Calculations with r2SCAN in VASP were used to determine the biaxial strain in the (001) plane at which CuBiTeO (P4/nmm) attains a volume per atom of 19.38 Å³, within 0.02 Å³. Within this study, runs can be made at -1, -0.5, 0, +0.5 and +1 % and at no other setting.

The first run, at −0.5 %, gives 19.48 Å³.

At this stage the result was too high. It is known that stretching a crystal usually gives it more volume, so −1 % was chosen next, giving 19.39 Å³. No further settings were tried, as this value falls within the tolerance. The search thus required two runs.